Target: a substitution energy of 2.06 eV, within 0.20 eV. Candidates: 13 chlorine-doped crystals. Method: SevenNet-l3i5 in SevenNet, one candidate per run. The distance to the site's neighbours of the candidates, from earlier calculations, is listed below.

| candidate | crystal structure | defect | mean distance to neighbours (Å) |
|---|---|---|---|
| CdHgTeSe | R3m | Cl-doped, cell of 28 atoms | 3.06 |
| Hf3TaC4 | R-3m | Cl-doped, cell of 32 atoms | 2.48 |
| Ta3Nb3B4C2 | P-3m1 | Cl-doped, cell of 36 atoms | 2.52 |
| ZnCuO2 | P3m1 | Cl-doped, cell of 36 atoms | 2.43 |
| LiGaS2 | P-3m1 | Cl-doped, cell of 36 atoms | 2.71 |
| GdTaO4 | C2/c | Cl-doped, cell of 24 atoms | 2.50 |
| KLaTi2O6 | P4/mmm | Cl-doped, cell of 40 atoms | 2.33 |
| TiN | I4/mmm | Cl-doped, −1% biaxial strain in the (001) plane, cell of 32 atoms | 2.28 |
| NbRuO4 | Cmmm | Cl-doped, cell of 24 atoms | 2.42 |
| GeO2 | P4_2/mnm | Cl-doped, cell of 24 atoms | 2.26 |
| Ga7Te10 | R32 | Cl-doped, cell of 34 atoms | 2.39 |
| AlF3 | R-3c | Cl-doped, cell of 32 atoms | 2.16 |
| GeSn3O8 | Immm | Cl-doped, cell of 24 atoms | 2.41 |

For chlorine-doped crystals, distance to the site's neighbours and substitution energy mostly move in opposite directions in earlier results. A larger distance to the site's neighbours therefore suggests a lower substitution energy.

1. A first calculation, for Cl-doped GdTaO4, gives 4.37 eV.
2. Too high, so a crystal with a larger distance to the site's neighbours is tried: Cl-doped LiGaS2, at 2.71 Å, which gives -0.91 eV.
3. The last two results suggest, by a linear estimate, a distance to the site's neighbours of about 2.59 Å. Cl-doped Ta3Nb3B4C2 is closest among those left, at 2.52 Å. It yields 1.10 eV.

The search ended without a match. The results so far and the search rule place the wanted distance to the site's neighbours between 2.50 Å and 2.52 Å. No untried candidate falls in that range. The closest result was that of Cl-doped Ta3Nb3B4C2, at 1.10 eV.